Finding a target elastic constant C44 among crystals that contain calcium

Search among 11 crystals that contain calcium for an elastic constant C44 of 30 GPa, within 2 GPa. Each elastic constant C44 is calculated separately, with SevenNet-0 in SevenNet.

Below is the formation energy for each candidate, taken from earlier calculations.

```
candidate   structure  formation energy (eV/atom)
Ca3SnO          Pm-3m                      -1.667
CaLa2Cu2O6     I4/mmm                      -2.332
Ca2NF           P-3m1                      -1.997
SrCaNF            R3m                      -1.958
CaZrO2F2          R3m                      -3.494
Ca6SeSO4        P-3m1                      -2.531
CaPt6B2        P6/mmm                      -0.541
BaCaScNbO6         R3                      -3.087
Ca4Te3Se        Pm-3m                      -1.726
CaNb2PbO6      P4/mmm                      -2.344
CaRh2O4        spinel                      -1.383
```

For crystals that contain calcium, a higher formation energy mostly goes with a lower elastic constant C44. We use this to pick the next candidate.

First candidate: CaZrO2F2, giving 67 GPa. Since the result is too high, the next candidate has a higher formation energy. This is Ca2NF, with -1.997 eV/atom. Its result: 2 GPa. From the last two results, a straight line gives a formation energy of about -2.642 eV/atom. The candidate Ca6SeSO4, at -2.531 eV/atom, is nearest. It gives 51 GPa. Draw a straight line through the last two results. The target falls at a formation energy of roughly -2.302 eV/atom. Next: CaLa2Cu2O6, with -2.332 eV/atom. It gives 19 GPa. By a linear estimate the target lies at a formation energy near -2.400 eV/atom. Among those left, CaNb2PbO6 is closest (-2.344 eV/atom). Its result: 30 GPa. The result is within the tolerance. The search ends with this crystal.